## Search of crystals of two elements for a set value of volume per atom

The aim is to find which of 12 crystals of two elements has a volume per atom of 17.90 Å³, to within 0.80 Å³. The volume per atom is calculated with r2SCAN+D3(BJ) in VASP 6.6.1, one candidate at a time.

The search is guided by the mean atomic mass, known for all candidates and given below.

```
candidate	structure	mean atomic mass (u)
LaI2	I4/mmm	131
IrBr3	C2/m	108
GeS2	Ibam	46
RbAu5	P6/mmm	178
Cs2S	rutile	99
VS2	P6_3/mmc	38
CuSe	Cmcm	71
ZnTe	R-3m	96
Na2Te	antifluorite	58
MoSe2	P2_1/m	85
AsTe	zinc blende	101
MoO2	P-3m1	43
```

In earlier results for crystals of two elements, a larger volume per atom was mostly found where the mean atomic mass was higher. This relation, limited to crystals of two elements, is used to select candidates.

The search starts with CuSe, which gives 19.23 Å³. The value is too high. A crystal with a lower mean atomic mass is taken next, Na2Te (58 u), and gives 31.16 Å³. The result for Na2Te moved away from the target, against the rule of thumb, so mean atomic mass is not all that counts. The search continues. Since the result exceeds the target, VS2 is chosen next for its lower mean atomic mass of 38 u. Its value is 17.43 Å³. The crystal sought has therefore been found, after three runs.